The minimum direct gap of Au2S (Pn-3m) is to be brought to 1.85 eV, within 0.01 eV, by choosing the pressure. Calculations use PBEsol in GPAW. Only the settings 0, 1.5, 3 and 6 GPa are available for calculation.

The search starts at 0 GPa, which gives 2.01 eV. At the starting setting, which lies at one end of the range, the value came out too high. All remaining candidates lie on one side of this setting. Of these, 1.5 GPa was run next. Its result is 1.93 eV. A straight line through the last two runs reaches the target at about 3.0 GPa. The nearest available setting is 3 GPa, which gives 1.85 eV. The deviation from 1.85 eV is within the tolerance. In total, the search took three runs.

The table below lists all runs described above in the order in which they were made.

```
pressure (GPa),minimum direct gap (eV)
0,2.01
1.5,1.93
3,1.85
```